The share of Sc replaced by Al at which the band gap of ScN (rock salt) reaches 0.75 eV, within 0.10 eV, was determined by calculations with revTPSS in VASP. The calculations were done on structures that had previously been relaxed with PBE. The settings at which runs are possible are limited to 0, 25, 50, 75 and 100 %.

A value of 0.00 eV was obtained from the first run, at 0 %. Since the first run already used an extreme setting and its value came out too low, the search could only continue in one direction. The next run was made at 50 %, which gave 0.72 eV. This lies within the tolerance, and the search was stopped after two runs.